Which of the crystals of space group Cmcm that contain cobalt has the wanted formation energy

Which of 9 crystals of space group Cmcm that contain cobalt has a formation energy of -0.290 eV/atom, within 0.040 eV/atom? The formation energy is calculated for one candidate at a time, with PBEsol in Quantum ESPRESSO.

Candidates and their known mean atomic mass:

| candidate | mean atomic mass (u) |
|---|---|
| AlFeCo2 | 50.17 |
| NaCoCl3 | 37.65 |
| AlCoRu | 62.33 |
| Fe2CoPd | 69.26 |
| ZrCoH3 | 30.64 |
| NaCoF3 | 27.78 |
| Fe2CoNi | 57.33 |
| Co3SiGe | 55.50 |
| Co6Ru | 64.95 |

For crystals of space group Cmcm that contain cobalt, earlier results link mean atomic mass and formation energy. A higher mean atomic mass mostly means a higher formation energy. The next candidate is chosen on that basis. The search starts with AlCoRu, which gives -0.159 eV/atom. Too high. So the next pick has a lower mean atomic mass. Fe2CoNi, with 57.33 u, gives 0.011 eV/atom. The rule of thumb fails for Fe2CoNi. Other factors besides the mean atomic mass matter. The search continues. We are above the target. We pick a crystal with a lower mean atomic mass. That is Co3SiGe, with 55.50 u, and it gives -0.252 eV/atom. The target was -0.290 eV/atom. This crystal meets it. No further candidates are needed.